Question: at what number of layers does the energy above the bulk of PtSeS (P3m1) reach 0.73 J/m², within 0.01 J/m²? I answered this with PBE+D3(BJ) calculations in GPAW. The setting can only take the values 1, 2, 3 and 5 layers.

The initial calculation at 5 layers gives 0.77 J/m². Result of the first run is too high, and it was taken at the outermost setting. The search therefore continues on the only side left, with 2 layers, giving 0.73 J/m². This meets the target within the tolerance. Total: two runs.